Matching a wanted Young's modulus within crystals of space group R-3m

We search 15 crystals of space group R-3m for a Young's modulus of 163.74 GPa, within 3.00 GPa, calculating one candidate at a time with MEAM in LAMMPS 22 Jul 2025.

Earlier calculations give the mean nearest-neighbour distance of each candidate:

```
candidate,mean nearest-neighbour distance (Å)
CrCo3,2.4957
Co3Cu4,2.5211
AlPt,2.5942
MnFeCo3Ni3,2.5087
Fe4CoNi2,2.4622
Mn2Fe3Co3,2.4697
Cu4Pt,2.5619
Fe2CoNi2,2.5004
AlNi,2.5318
Ni4Pd,2.5085
CoCu,2.5155
Li,3.1081
CuAg,2.6843
Cu3Pt2,2.5973
Fe4Ni,2.5385
```

Previous work on crystals of space group R-3m shows that their mean nearest-neighbour distances and Young's moduli mostly move in opposite directions, which guides the selection.

The calculation for Fe4Ni, the first candidate, gives 141.64 GPa. The result is below the target. We turn to Fe4CoNi2, whose mean nearest-neighbour distance is smaller at 2.4622 Å, and obtain 167.95 GPa. Based on a straight line through the last two values, the target lies at a mean nearest-neighbour distance of approximately 2.4744 Å. The closest candidate not yet calculated is Mn2Fe3Co3, at 2.4697 Å, and its result is 180.37 GPa. The result for Mn2Fe3Co3 moved away from the target, against the rule of thumb. So the mean nearest-neighbour distance is not all that counts, and the search continues. To lower the result, we choose Co3Cu4, whose mean nearest-neighbour distance of 2.5211 Å is larger. The calculation gives 170.88 GPa. This is too high, so a crystal with a larger mean nearest-neighbour distance is next: AlNi, with 2.5318 Å. It gives 162.12 GPa. With a value this close to the target of 163.74 GPa, this crystal is the answer, found after five runs.